We look for a crystal among 17 films that contain phosphorus with a surface energy of 0.62 J/m², to within 0.02 J/m². Each run covers one candidate, with SevenNet-l3i5+D3(BJ) in SevenNet 0.13.0.

Earlier calculations give the following mean nearest-neighbour distance for the candidates:

| candidate | crystal structure | film | mean nearest-neighbour distance (Å) |
|---|---|---|---|
| NaZnP(100) | P4/nmm | 10.0 Å | 2.582 |
| LiBeP(100) | P4/nmm | 3.6 Å | 2.209 |
| AlGa3As2P2(010) | Cm | 5.9 Å | 2.366 |
| In2AsP(11-20) | R3m | 8.6 Å | 2.573 |
| Os2P2NCl(010) | Pc | 5.6 Å | 2.038 |
| AlIn2AsP2(010) | Cm | 8.2 Å | 2.435 |
| ZnP2O6(001) | C2/c | 4.7 Å | 1.568 |
| AlGaBP3(010) | Imm2 | 7.2 Å | 2.136 |
| Al2In3As3P2(11-20) | R3m | 8.3 Å | 2.469 |
| SrCd2P2(0001) | P-3m1 | 22.0 Å | 2.709 |
| AlP(10-10) | wurtzite | 13.4 Å | 2.334 |
| Al2GaP3(010) | Cc | 5.8 Å | 2.336 |
| GaAlP2(11-20) | R3m | 3.9 Å | 2.312 |
| GaP(11-20) | wurtzite | 7.6 Å | 2.331 |
| GaInAsP(100) | Pmn2_1 | 6.2 Å | 2.422 |
| Ba2PCl(11-20) | R-3m | 9.2 Å | 3.084 |
| In3As2P(100) | C2 | 18.9 Å | 2.591 |

In earlier results for films that contain phosphorus, the surface energy is mostly lower where the mean nearest-neighbour distance is larger. This is used to pick candidates.

AlIn2AsP2(010) comes first and gives 0.84 J/m².

This is too high, so next is a crystal with a larger mean nearest-neighbour distance: SrCd2P2(0001), with 2.709 Å. It gives 0.70 J/m².

The result is above the target, so the next candidate has a larger mean nearest-neighbour distance. Ba2PCl(11-20), at 3.084 Å, gives 0.63 J/m².

The target of 0.62 J/m² is met, and the search ends with this crystal.